This entry follows a search among 12 crystals that contain phosphorus for a density of 5.18 g/cm³, to within 0.08 g/cm³. Each candidate was calculated in turn with PET-OMat-S in UPET.

The mean atomic mass of every candidate is already known and is listed below.

| candidate | mean atomic mass (u) |
|---|---|
| ZnSi2GeP4 (I-4) | 40 |
| Al2GaIn2P5 (Cm) | 51 |
| LiZrSiP (P4/nmm) | 39 |
| Al3AsP2 (C222) | 36 |
| AlGa5As4P2 (P1) | 61 |
| TaCrP8 (C2) | 48 |
| Al7As5P2 (R3m) | 45 |
| Al3Ga2InAs5P (Cm) | 62 |
| FeNiP4 (P2/m) | 40 |
| GaIn6P7 (R3m) | 70 |
| In3AsP2 (I-4m2) | 80 |
| BaSrPt2P2 (P-3m1) | 113 |

The choice is guided by earlier results for crystals that contain phosphorus. In these, crystals with a higher mean atomic mass mostly also have a higher density.

1. First in line is AlGa5As4P2. Its density is 4.49 g/cm³.
2. Since the value is too low, the next candidate should have a higher mean atomic mass. That is GaIn6P7, at 70 u, and it yields 4.51 g/cm³.
3. The result lies below the target. We therefore moved to a higher mean atomic mass and tried In3AsP2 (80 u), which gives 4.85 g/cm³.
4. Too low, so we looked for a higher mean atomic mass. The choice is BaSrPt2P2, whose mean atomic mass is 113 u, and the result is 7.97 g/cm³.

Result: none. Judging by the results so far and the search rule, the mean atomic mass of the wanted crystal should be between 80 u and 113 u. No candidate left to try has a mean atomic mass in that range. The best result, 4.85 g/cm³, belongs to In3AsP2.